Among 11 crystals of space group R3m, I looked for one with a minimum direct gap of 0.682 eV to within 0.070 eV, running WC in FLEUR on one candidate after the other. All geometries come from an earlier relaxation with PBEsol.

For each candidate the mean atomic mass is already available, as listed here.

| candidate | mean atomic mass (u) |
|---|---|
| CsGeBr3 | 89.05 |
| MgHgS2 | 72.25 |
| MgZnTe2 | 86.22 |
| PbTiO3 | 60.61 |
| AlInAs2 | 72.91 |
| CsGeI3 | 117.25 |
| InGaZnO4 | 44.85 |
| CaTiO3 | 27.19 |
| AlInCdO4 | 45.46 |
| MgHgTeSe | 107.87 |
| CsGeCl3 | 62.38 |

In earlier results for crystals of space group R3m, the mean atomic mass and the minimum direct gap mostly move in opposite directions. A higher mean atomic mass therefore points to a smaller minimum direct gap, and that guides the choice.

I started with CsGeCl3 and got a minimum direct gap of 1.227 eV. To bring the value down, the next candidate has a higher mean atomic mass: AlInAs2 (72.91 u). The result is 0.463 eV. From the last two results, the linear estimate is a mean atomic mass of about 69.89 u. Among those left, MgHgS2 is nearest with 72.25 u. It gives 0.673 eV. The value is acceptably close to 0.682 eV, which makes this crystal the answer.